Using PBEsol in Quantum ESPRESSO 7.5, we calculate the ionisation energy of 8 films that contain phosphorus one at a time until we find one at 5.226 eV, within 0.030 eV. Earlier calculations already give the mean nearest-neighbour distance for every candidate. These values are collected here.

| candidate | crystal structure | film | mean nearest-neighbour distance (Å) |
|---|---|---|---|
| In5Sb3P2(100) | Imm2 | 4.4 Å | 2.5850 |
| AlP(11-20) | wurtzite | 9.6 Å | 2.3346 |
| InBP2(11-20) | R3m | 7.3 Å | 2.0815 |
| AlPS4(100) | I-4 | 8.3 Å | 2.0808 |
| AlIn2P3(010) | Imm2 | 6.1 Å | 2.4380 |
| BaSrPI(11-20) | R3m | 4.6 Å | 2.9621 |
| GaIn3P4(11-20) | R3m | 6.1 Å | 2.4570 |
| Al3In2As3P2(11-20) | R3m | 8.1 Å | 2.4183 |

For films that contain phosphorus, previous results suggest that the mean nearest-neighbour distance and the ionisation energy tend to move in opposite directions: a larger mean nearest-neighbour distance mostly means a lower ionisation energy. The search makes use of this.

Our first calculation was for AlPS4(100). Its ionisation energy is 6.426 eV.

Too high. We therefore moved to a larger mean nearest-neighbour distance and took GaIn3P4(11-20), with 2.4570 Å. It yields 5.272 eV.

Since the value is too high, we picked In5Sb3P2(100), which has a larger mean nearest-neighbour distance of 2.5850 Å. The result is 5.012 eV.

The search has ended without a match. Taken together, the results so far and the rule that guided the search place the wanted crystal at mean nearest-neighbour distance between 2.4570 Å and 2.5850 Å, but none of the untried candidates falls in that range. The nearest result came from GaIn3P4(11-20), at 5.272 eV.